### Finding the thickness of a film with (11-20) faces that gives ZnCdTe2 (P3m1) a chosen band gap

The question is which thickness of a film with (11-20) faces brings the band gap of ZnCdTe2 (P3m1) to 1.490 eV, within 0.040 eV. Calculations with PBE in VASP answer it. The set of possible settings is limited to 4.5, 6.8, 9 and 11.3 Å.

At 9 Å, the first result is 1.723 eV. Too high. A probe at 6.8 Å is needed to find the direction. It yields 1.901 eV.

The last step went the wrong way. The next run is at 11.3 Å, on the other side. It gives 1.515 eV. The value falls inside the tolerance. The search took three runs in all.